This section determines the biaxial strain in the (010) plane at which the density of Cd4SiGeO8 (P2/m) reaches 6.858 g/cm³, within 0.010 g/cm³. The question is answered by calculations with rev-vdW-DF2 in CP2K 2026.2. The set of permitted settings comprises 0, +0.8, +1.6 and +2.4 % and nothing beyond these.

The starting point is 0 %, which gives 6.939 g/cm³. It is known that stretching a crystal usually lowers its density. As the value at this stage is too high, the search proceeds to +0.8 %, which gives 6.865 g/cm³. The result is therefore close enough to the target of 6.858 g/cm³, and the search ends after two runs.